### Search over biaxial strain in the (001) plane for a chosen volume per atom of In2Ge2O7 (C2/m)

Target for In2Ge2O7 (C2/m): a volume per atom of 13.131 Å³, within 0.009 Å³. I vary the biaxial strain in the (001) plane and calculate each setting with PET-OMAD-S in UPET. Runs are possible at 0, +0.5, +1 and +1.5 % only, so I have to work with those points.

Starting point: 0 %, giving 13.016 Å³. The last result is too low, and stretching a crystal usually gives it more volume. I therefore chose +0.5 % as the next setting. Result: 13.075 Å³. Drawing a straight line through the last two results, I expect the target near +0.97 %. I run the closest setting, +1 %, and get 13.134 Å³. This is close enough to 13.131 Å³, and the search ends.